## Screening crystals that contain phosphorus for a target density

To find which of 14 crystals that contain phosphorus came to a density of 5.028 g/cm³, within 0.100 g/cm³, candidates were calculated singly in UPET with PET-MAD-S 1.6+D3(BJ). Below, the already known mean atomic mass is listed for every candidate.

| candidate | structure | mean atomic mass (u) |
|---|---|---|
| In5AsP4 | I-4m2 | 77.3 |
| In3As2P | I-4m2 | 87.5 |
| Al2InP3 | I-4m2 | 43.6 |
| AlGaIn2P4 | Pmm2 | 56.3 |
| CsK2P | Heusler | 60.5 |
| Ga2SbP | P-4m2 | 73.0 |
| Al2GaP2N | P3m1 | 33.3 |
| AlGa3As2P2 | Fmm2 | 56.0 |
| In4SbAs2P | Cm | 95.2 |
| BP | zinc blende | 20.9 |
| Al3As2P | Cm | 43.6 |
| Ta3NbAs3P | C2 | 111.4 |
| Rb5PH2 | P4/mmm | 57.5 |
| In3AuP2Te2 | P-4m2 | 107.3 |

Earlier results for crystals that contain phosphorus showed that those with a higher mean atomic mass mostly had a higher density, and this guided the choice of candidates.

The calculation for BP, the starting candidate, gave 3.002 g/cm³. To raise the value, Al2InP3 was calculated next, its mean atomic mass being 43.6 u and thus higher. The result was 3.318 g/cm³. The value lay below the target, so CsK2P, with a higher mean atomic mass (60.5 u), followed. It gave 3.103 g/cm³. The value for CsK2P ran against the rule of thumb. The mean atomic mass was therefore not the only factor. Since the value fell short of the target, the next candidate was In3As2P, with a higher mean atomic mass of 87.5 u. Its result was 5.365 g/cm³. A linear estimate from the last two results placed the target near a mean atomic mass of 83.5 u. The closest candidate left was In5AsP4, with 77.3 u, which gave 4.962 g/cm³. The crystal therefore met the requirement, and the search stopped here.